The aim is to identify, from 9 crystals that contain zinc, a crystal whose band gap equals 1.38 eV with a tolerance of 0.07 eV. Candidates are calculated one after another with PBE+U+D3(BJ) in the unnamed code. Previously computed values of the mean nearest-neighbour distance are collected for all candidates in the following table.

| candidate | mean nearest-neighbour distance (Å) |
|---|---|
| Mg5ZnSe6 (P4/mmm) | 2.6845 |
| Zn4TeS3 (P-43m) | 2.3921 |
| ZnTe (zinc blende) | 2.6402 |
| Zn4Te3S (P-43m) | 2.4836 |
| Mg3Zn2HgO6 (C2) | 2.0027 |
| ZnS (zinc blende) | 2.3345 |
| Zn2TeS (P-4m2) | 2.4418 |
| Mg5ZnO6 (P4/mmm) | 2.1020 |
| ZnCdTeSe (Pmm2) | 2.5767 |

The choice of candidates is guided by the observation, from earlier results for crystals that contain zinc, that a larger mean nearest-neighbour distance tends to coincide with a smaller band gap.

The search starts with Zn4Te3S, yielding 1.17 eV. As this falls short of the target, a crystal with a smaller mean nearest-neighbour distance is chosen next: Zn2TeS, with 2.4418 Å, which gives 1.07 eV. For Zn2TeS, the value departed from the target rather than approaching it, which shows that the mean nearest-neighbour distance is not the sole factor. Further candidates are considered. Since the result lies below the target, the next candidate should have a smaller mean nearest-neighbour distance. The choice is ZnS (2.3345 Å), giving 2.32 eV. Joining the two most recent results with a straight line indicates a mean nearest-neighbour distance of roughly 2.4152 Å. Zn4TeS3, at 2.3921 Å, is the closest remaining choice and returns 1.41 eV. Agreement with 1.38 eV is achieved within the tolerance, identifying this crystal as the one sought.